Biaxial strain in the (001) plane at which Ti7NiSi8 (Pm) attains the wanted volume per atom

Sought is the biaxial strain in the (001) plane at which Ti7NiSi8 (Pm) has a volume per atom of 14.320 Å³, within 0.020 Å³. Calculations with PBE in SIESTA 5.4.2 are used. The settings available for runs are limited to -2.25, -1.5, -0.75 and 0 %.

Starting at 0 %, the result is 14.696 Å³. It is known that stretching a crystal usually gives it more volume. With the current value too high, -1.5 % was therefore chosen next, and 14.455 Å³ was obtained.

The linear estimate based on the last two runs is -2.34 %. Taking the nearest available setting, -2.25 %, yields 14.326 Å³. Since the target is reached within the tolerance, the search is complete.